Determination of the biaxial strain in the (001) plane yielding a specified maximum atomic spin moment for LaMnCo (Imma)

A maximum atomic spin moment of 3.04 μB, within 0.01 μB, was sought for LaMnCo (Imma) by varying the biaxial strain in the (001) plane. All runs were performed with PBE in SIESTA 5.4.2. Calculations can be performed only at the following settings: -3, -1.5, 0, +1.5 and +3 %.

At 0 %, the first calculation yielded 2.98 μB.

As the value was too low and the direction of change was not yet known, a second run was made at +1.5 %. It gave 3.04 μB. As this falls within the tolerance, no further settings were examined.